The target is a change in volume per atom of 1.65 %, with a tolerance of 0.20 %. There are 10 point defects in crystals that contain gallium to choose from. Each change in volume per atom comes from a GFN1-xTB calculation in tblite. Earlier calculations give the distance to the site's neighbours for every candidate. They are listed here.

```
candidate    crystal structure                                                             defect  mean distance to neighbours (Å)
Al3GaAs2P2                  Pm                                         Pb-doped, cell of 32 atoms                            2.744
Al2GaInP4                P-4m2                                                           12.5% Bi                            2.644
AlGa4As4P                  R3m                                          S-doped, cell of 30 atoms                            2.522
Ga3As2P                     Cm                                          N-doped, cell of 36 atoms                            2.190
GaAs                     I-4m2  Te-doped, −3% biaxial strain in the (001) plane, cell of 32 atoms                            2.712
GaInP2                   P-4m2                                         Pb-doped, cell of 32 atoms                            2.637
GaAlAs2                    R3m                                         Be-doped, cell of 28 atoms                            2.328
Al3Ga2SbAs4                R3m                                         Zn-doped, cell of 40 atoms                            2.552
AlGa5As6                  P3m1                                         Pb-doped, cell of 36 atoms                            2.783
Ga2AsP                     R3m                                         Ge-doped, cell of 28 atoms                            2.568
```

Candidates are chosen with one trend in mind. In earlier results for point defects in crystals that contain gallium, those with a larger distance to the site's neighbours mostly show a larger change in volume per atom. The search starts with Al2GaInP4 with 12.5% Bi. The result is 6.59 %. The value exceeds the target. The search moves to a smaller distance to the site's neighbours. Be-doped GaAlAs2 has 2.328 Å and gives −2.08 %. The linear estimate for the distance to the site's neighbours is about 2.464 Å. Of the remaining crystals, S-doped AlGa4As4P is closest, at 2.522 Å. The value is 1.23 %. A linear estimate from the last two results points to a distance to the site's neighbours near 2.547 Å. The closest remaining candidate is Zn-doped Al3Ga2SbAs4 (2.552 Å). Its result is −0.10 %. The result for Zn-doped Al3Ga2SbAs4 moved away from the target, against the rule of thumb. So the distance to the site's neighbours is not all that counts. The search goes on. With the last result too low, Pb-doped GaInP2 is chosen next for its larger distance to the site's neighbours of 2.637 Å. Its calculation gives 1.63 %. This crystal reaches 1.65 % within the tolerance. The search stops here.